### Matching a required defect formation energy within a set of carbon interstitials

I ask which of 12 carbon interstitials has a defect formation energy of 0.92 eV, within 0.10 eV, and calculate the defect formation energy one candidate at a time with PBE in the unnamed plane-wave code. I start from the maximum shift of a host atom values of the candidates, known from earlier calculations and collected in the following table.

| candidate | crystal structure | defect | max. shift of a host atom (Å) |
|---|---|---|---|
| Nb2AlC | P6_3/mmc | C interstitial, cell of 33 atoms | 0.2 |
| ZrSi | Pnma | C interstitial, cell of 33 atoms | 0.2 |
| Ni4Si3Ge | Pm | C interstitial, cell of 33 atoms | 0.2 |
| RuWN2 | P3m1 | C interstitial, cell of 33 atoms | 0.5 |
| Ti | hcp | C interstitial, cell of 37 atoms | 0.1 |
| TiNbGe4 | Amm2 | C interstitial, cell of 31 atoms | 0.2 |
| TaMoN2 | P-3m1 | C interstitial, cell of 33 atoms | 0.6 |
| FeNiPt | Cm | C interstitial, cell of 37 atoms | 0.2 |
| Ti5Se4 | I4/m | C interstitial, cell of 28 atoms | 0.9 |
| TaWMoN3 | R3 | C interstitial, cell of 25 atoms | 0.7 |
| Zr8CN7 | C2/m | C interstitial, cell of 33 atoms | 0.6 |
| AlIr | P3m1 | C interstitial, −3% biaxial strain in the (0001) plane, cell of 33 atoms | 0.2 |

In earlier results for carbon interstitials, candidates with a larger maximum shift of a host atom mostly showed a higher defect formation energy. I choose the next candidate accordingly.

The first candidate is the C interstitial in Zr8CN7, for which I obtain 4.39 eV. The result exceeds the target. I therefore choose the C interstitial in Nb2AlC, whose maximum shift of a host atom is smaller at 0.2 Å, and obtain 0.93 eV. This crystal is the one sought, as its value is close enough to 0.92 eV to meet the tolerance.